The question considered here is which of 10 crystals of space group P4/mmm reaches a maximum zone-centre phonon frequency without LO shift of 825.9 cm⁻¹ to within 20.0 cm⁻¹. Calculations in MACE 0.3.16 with MACE-MPA-0 address it, candidate by candidate. Each candidate is listed below together with its mean atomic mass, which is already known.

| candidate | mean atomic mass (u) |
|---|---|
| Ba2HfNbO6 | 64.2 |
| La2GaInO6 | 55.8 |
| TaPb2SbO6 | 81.3 |
| Al2PtIr | 110.3 |
| Al5CoW2 | 70.2 |
| BaFeSn2O6 | 52.7 |
| Ba2CaHf3O9 | 66.3 |
| AlCu2Ir | 86.6 |
| Ti4Au3Ir | 121.8 |
| Zn4Bi2S | 101.6 |

In selecting candidates, use is made of the observation, based on earlier results for crystals of space group P4/mmm, that a higher mean atomic mass is mostly associated with a lower maximum zone-centre phonon frequency without LO shift.

As the first candidate, Al5CoW2 is calculated, yielding a maximum zone-centre phonon frequency without LO shift of 347.9 cm⁻¹. To raise the result, a candidate with a lower mean atomic mass is selected, namely BaFeSn2O6 (52.7 u). It yields 831.7 cm⁻¹. This crystal is therefore the one that was sought, and the search ends after two runs.